For YbWSnO6 (P4mm), the pressure is varied until the lattice parameter c is within 0.0070 Å of 7.9232 Å. The runs use PBEsol in the unnamed plane-wave code. Results can be obtained for 0, 3, 6 and 9 GPa, and for no setting in between or beyond.

The first run, at 0 GPa, gives 8.0133 Å. The value so far is too high. Since pressure usually shortens the lattice parameters, the next setting is 3 GPa, which gives 7.9622 Å.

From a straight line through the two latest points, the target lies at about 5.3 GPa. At 6 GPa, the nearest setting, the result is 7.9191 Å. This meets the target within the tolerance. The search ends after three runs.